# Which of the crystals that contain tantalum reaches a target shear modulus

We search among 11 crystals that contain tantalum for one with a shear modulus of 91.88 GPa within 2.00 GPa, computing one candidate at a time with SevenNet-l3i5 in SevenNet.

The table below lists the volume per atom of each candidate from earlier calculations.

```
candidate          volume per atom (Å³)
HfTiTa2N4 (P2/m)                   10.8
Lu3TaO7 (Cmmm)                     13.0
Ta6SnSb (Pm-3)                     18.8
TaCo6W (P-6m2)                     11.8
LaScTa2O8 (P2)                     13.1
TiTaNb2O8 (Pm)                     11.9
TaW3Si6Ge2 (C2/m)                  14.4
Zr2HfTaMo2 (Imm2)                  19.6
Ta6HgSn (Pm-3)                     18.9
Ta2NbVC4 (P-6m2)                   11.2
TiTa2NbCo8 (P3m1)                  12.6
```

Among crystals that contain tantalum, a larger volume per atom has mostly gone together with a lower shear modulus in earlier results, and the search makes use of this. Candidate one is Ta6HgSn, which yields 35.46 GPa. This is too low, so we take a crystal with a smaller volume per atom next: Ta2NbVC4, whose volume per atom is 11.2 Å³. It gives 108.29 GPa. A straight line through the two latest results points to a volume per atom near 12.9 Å³. Of the candidates left, Lu3TaO7 (13.0 Å³) fits best. It gives 90.65 GPa. The result lies within the tolerance. We take this crystal as the answer and end the search.